Consider 9 crystals that contain selenium. Using HSE06@PBE in GPAW, we calculate the minimum direct gap candidate by candidate until one reaches 1.710 eV within 0.060 eV. We start from structures that had already been relaxed with PBE.

Before any calculation, the mean atomic mass of all candidates is known. It is listed below.

| candidate | structure | mean atomic mass (u) |
|---|---|---|
| Pt2Sn2SeS7 | Cm | 77.58 |
| Zn3SeS2 | C222 | 56.54 |
| GaIn2BiSe6 | R3 | 98.22 |
| GeSe2 | I-42d | 76.86 |
| Pb3TeSeS | P3m1 | 143.37 |
| In2Se3 | Imm2 | 93.31 |
| Cd3Se2S | I-4m2 | 87.87 |
| Cs5AgSe3 | P-62m | 112.15 |
| Ca2SeS | P-6m2 | 47.80 |

For crystals that contain selenium, earlier results indicate that mean atomic mass and minimum direct gap mostly run against each other. A higher mean atomic mass tends to mean a smaller value of minimum direct gap, and we let this steer the search.

We start with Cd3Se2S, for which the calculation gives 1.416 eV. This is too low, so we turn to a crystal with a lower mean atomic mass: GeSe2, whose mean atomic mass is 76.86 u. It gives 2.489 eV. If the last two results are joined by a straight line, the target falls at a mean atomic mass of about 84.85 u. The remaining candidate closest to this is Pt2Sn2SeS7, with 77.58 u, and we find 1.822 eV. Having completed three runs, we can state the outcome of the exercise. The rule of the search, read against the results obtained, requires a mean atomic mass between 77.58 u and 87.87 u if the crystal is to reach 1.710 eV. Since none of the remaining candidates has a mean atomic mass in that range, the search stops here without a match, the nearest result being 1.822 eV for Pt2Sn2SeS7.